## Looking for the share of Sb replaced by As that gives InAlSb2 (P-4m2) the wanted mean nearest-neighbour distance

Goal for InAlSb2 (P-4m2): find the share of Sb replaced by As at which its mean nearest-neighbour distance reaches 2.6727 Å, within 0.0200 Å. We calculate this with PET-OMAD-S in UPET 0.3.1. The available settings are limited to 0, 25, 50, 75 and 100 %, and the answer must be sought among these.

Run 1 at 25 % gives 2.6017 Å. Too low so far. To see which direction helps, a second run at 75 %: 2.5388 Å.

That went the wrong direction. Next is 0 % on the other side, which gives 2.7129 Å. Between 0 % and 25 %, which sit next to each other among the available settings, the result passes through 2.6727 Å, but neither run lands within the tolerance. We keep 0 % as the closest, at 2.7129 Å. Drawing a straight line between the two gives about 9 % for the target.